Among 12 crystals that contain indium, find one with a band gap of 1.3 eV to within 0.1 eV. Each candidate needs its own HSE03 calculation in VASP 6.6.1. Before these calculations, each crystal structure had been relaxed with PBE.

The table below gives the known mean atomic mass of each candidate.

| candidate | structure | mean atomic mass (u) |
|---|---|---|
| AlIn2Sb2As | P3m1 | 95.8 |
| InCuO2 | Pna2_1 | 52.6 |
| Ga2InAs2P | P3m1 | 72.5 |
| AlGaIn4As3P3 | Cm | 72.8 |
| Al3In2Sb5 | R3m | 91.9 |
| AlGa6InAs8 | Pm | 72.5 |
| AlGa2InP4 | Pm | 50.6 |
| AlInSbAs | R3m | 84.6 |
| AlInS3 | P6_3/mmc | 47.6 |
| Sc2InN3 | I4/mmm | 41.1 |
| YSc2Al2InN6 | C2 | 36.0 |
| ScInO3 | R-3c | 41.6 |

Earlier results for crystals that contain indium show a pattern. Those with a higher mean atomic mass mostly have a smaller band gap. This guides our choice.

First up is AlGa2InP4, with a result of 1.7 eV. This is above the target. Next comes InCuO2, whose mean atomic mass is higher: 52.6 u. It gives 1.4 eV. This is the crystal we were looking for.